The aim of this search is the pressure that brings the lattice parameter b of WMoO6 (Imma) to 7.4852 Å within 0.0020 Å. All runs use PBEsol in VASP. I have set up calculations at 0, 1.5, 3 and 4.5 GPa only. Settings between these values are not possible.

At 0 GPa I get 7.4997 Å. The value so far was too high. Since pressure usually shortens the lattice parameters, I moved to 3 GPa, on the side this points to, and obtained 7.4709 Å. On a linear estimate through the last two runs, the target lies at about 1.5 GPa. I used 1.5 GPa, the nearest available, and obtained 7.4854 Å. With that, the target of 7.4852 Å is met within the tolerance, after three runs in total.